## A target Young's modulus among crystals of space group Cmme

Using PET-OMat-S in UPET, we calculate the Young's modulus of 14 crystals of space group Cmme one by one until a value of 184 GPa, within 10 GPa, turns up. From earlier calculations, the volume per atom of each candidate is already known:

| candidate | volume per atom (Å³) |
|---|---|
| HfCoNiSi2 | 13.4 |
| Mg3SbAs | 26.6 |
| HfCoPdSi2 | 14.6 |
| VMoSi4 | 13.3 |
| LiSbSe2 | 23.5 |
| HfCoIrSi2 | 14.5 |
| Al2CuRu | 13.5 |
| ScGeSbSe4 | 25.3 |
| WMoSi4 | 13.6 |
| ScGeSbS4 | 22.2 |
| Hf4CN2 | 13.6 |
| TaNbGa6 | 16.1 |
| MnFeCo | 11.4 |
| VMoGe4 | 15.2 |

Among crystals of space group Cmme, a larger volume per atom has mostly gone with a lower Young's modulus in earlier results, and this guides which candidate we try.

Candidate one: ScGeSbSe4. Result: 74 GPa. That's too low, so next is a crystal with a smaller volume per atom: ScGeSbS4, at 22.2 Å³. It gives 86 GPa. Because the result is too low, TaNbGa6 is calculated next. Its volume per atom of 16.1 Å³ is smaller, and it yields 192 GPa. This is the crystal we were looking for, so the search ends here.